The aim is to find the biaxial strain in the (001) plane at which ScAlN2 (P-4m2) has a volume per atom of 12.325 Å³, within 0.020 Å³. The runs were made with PBEsol in Quantum ESPRESSO. The choice is limited to -1, 0, +1 and +2 %, since these are the only settings at which runs can be made.

A first run is made at 0 %. It gives 12.282 Å³.
It is known that stretching a crystal usually gives it more volume. As the value obtained so far is too low, the search moves to +1 %, and the result there is 12.364 Å³.
Between 0 % and +1 %, two neighbouring settings, the result passes the target of 12.325 Å³, yet neither run lands within the tolerance. The best available setting is +1 %, which gives 12.364 Å³. Joining the two results with a straight line suggests about +0.5 %.